For FeCoNiPt (Pmmm), we search for the biaxial strain in the (001) plane that gives a density of states near the Fermi level of 0.794 states/eV per atom, with a tolerance of 0.004 states/eV per atom. The calculations use PBE in SIESTA 5.4.2. The available settings are -2, -1, 0, +1 and +2 %. Nothing in between can be computed.

The first run, at 0 %, gives 0.739 states/eV per atom. That is too low. One run does not tell us which way to go, so we make a second run at +2 %, which gives 0.793 states/eV per atom. This is within the tolerance of the target, so the search stops here.